Here we search 12 crystals that contain sulfur for a volume per atom of 25.565 Å³. The tolerance is 0.500 Å³. We calculate one candidate after the other with r2SCAN+rVV10 in VASP. We do not need to calculate the mean atomic mass. It is known for all candidates:

```
candidate           mean atomic mass (u)
Al3PSeS2 (Cm)                       36.4
ScBiTe2S (R3m)                     108.2
MnSb2S4 (C2/m)                      61.0
MgCdSeS (P3m1)                      61.9
Li4SeS3 (P3m1)                      25.4
Zn4TeS3 (P-43m)                     60.7
PtS2 (CdI2 type)                    86.4
PbS (zinc blende)                  119.6
GaInS2 (Cm)                         62.2
In4TeSe2S (P3m1)                    97.1
TiSn2Se4S2 (P-3m1)                  73.9
HgSnS2 (R3m)                        95.9
```

Earlier results give us a rule of thumb for crystals that contain sulfur. When the mean atomic mass is higher, the volume per atom is mostly larger too. This guides which candidate we try. First up is Li4SeS3, with a volume per atom of 16.882 Å³. That is too low. So next we pick a crystal with a higher mean atomic mass: TiSn2Se4S2, at 73.9 u. It gives 24.078 Å³. Draw a straight line through the last two results. It reaches the target near a mean atomic mass of 83.9 u. The closest remaining candidate is PtS2 (86.4 u), and it gives 18.684 Å³. This is further from the target than before, even though PtS2 was chosen by the rule of thumb. Clearly the mean atomic mass is not the only thing that matters. We keep going. We are below the target. So we look for a higher mean atomic mass. PbS, at 119.6 u, gives 35.476 Å³. A straight line through the last two results puts the target at a mean atomic mass of about 100.0 u. Of the crystals left, In4TeSe2S comes nearest, at 97.1 u. It gives 30.325 Å³. This is too high, so we go to a crystal with a lower mean atomic mass. That is HgSnS2, with 95.9 u. Its result is 25.854 Å³. So the search ends here, after six runs. This is the crystal we wanted.